This section records a search among 10 films that contain cadmium for one with a work function of 4.63 eV, within 0.05 eV. Each candidate was calculated in turn with PBEsol in VASP. The table below lists the mean nearest-neighbour distance of each candidate, taken from earlier calculations.

| candidate | crystal structure | film | mean nearest-neighbour distance (Å) |
|---|---|---|---|
| LiCdO2(11-20) | R-3m | 6.4 Å | 2.001 |
| Cd3Au3Sn4Sb2(10-10) | – | 12 Å, Sb at the surface | 2.796 |
| CdPtPb(110) | – | 9 Å, Cd at the surface | 2.757 |
| Li2InCd(111) | – | 8 Å, In at the surface | 2.833 |
| Sc9InCd2(111) | – | 8 Å, Cd at the surface | 3.087 |
| CdPt3(111) | Cu3Au type | 6.9 Å | 2.766 |
| ZrCd2(110) | I4/mmm | 4.4 Å | 2.956 |
| YCdPt(110) | – | 8 Å, Cd at the surface | 2.849 |
| CdAg3(0001) | P6_3/mmc | 7.2 Å | 2.888 |
| ScCd3(0001) | – | 10 Å, Cd at the surface | 2.997 |

For films that contain cadmium, earlier results indicate that a larger mean nearest-neighbour distance mostly goes with a smaller value of work function, and I chose the candidates with this in mind.

A first run for YCdPt(110) gives 3.89 eV.

Since the result is too low, the next candidate has a smaller mean nearest-neighbour distance. I chose CdPtPb(110) (2.757 Å), which gives 4.27 eV.

That is too low, so I turned next to a crystal with a smaller mean nearest-neighbour distance: LiCdO2(11-20), whose mean nearest-neighbour distance is 2.001 Å. It gives 5.67 eV.

Outcome of the search: no crystal found. Judging from the results and the rule I followed, the mean nearest-neighbour distance of the wanted crystal should lie between 2.001 Å and 2.757 Å, yet no remaining candidate has a value there. Closest result: CdPtPb(110), 4.27 eV.